**Tuning the transverse strain of Ca3Cu2Cl2O4 (I4/mmm) by strain along [001] under uniaxial stress**

The aim is to find the strain along [001] under uniaxial stress that brings the transverse strain of Ca3Cu2Cl2O4 (I4/mmm) to -0.20 %, within 0.02 %. Each run is a PET-OMat-S calculation in UPET. For reference, the available settings are -2.4, -1.2, +1.2 and +2.4 %, and no others.

We begin at -2.4 %, which gives 0.26 %. The current value is too high. From physics, a crystal that is stretched in one direction usually shrinks across it, so the search steps to +1.2 %. This gives -0.11 %. From the last two runs, a linear estimate gives roughly +2.1 %. The next run is at +2.4 %, the nearest available setting, with a result of -0.19 %. That is close enough to the target of -0.20 %, and the search stops here.

For reference, the runs above are collected below in the order they were made.

| strain (%) | transverse strain (%) |
|---|---|
| -2.4 | 0.26 |
| 1.2 | -0.11 |
| 2.4 | -0.19 |